The question is: what share of Cd replaced by Zn brings the density of CdO (rock salt) to 6.9 g/cm³, to within 0.1 g/cm³? The calculations use SevenNet-l3i5 in SevenNet 0.13.0. Only the following settings can be used in a run: 0, 25, 50, 75 and 100 %.

At 50 %, the first run gives 7.2 g/cm³. The result is too high, and one point does not give a direction. A second run at 0 % gives 7.8 g/cm³. A straight line through the last two runs reaches the target at about 75 %. The nearest available setting is 75 %, and it gives 6.9 g/cm³. This lies within the tolerance around the target, and the search is complete after three runs.

All runs from this section are collected in the following table, in the order they were carried out.

| share replaced (%) | density (g/cm³) |
|---|---|
| 50 | 7.2 |
| 0 | 7.8 |
| 75 | 6.9 |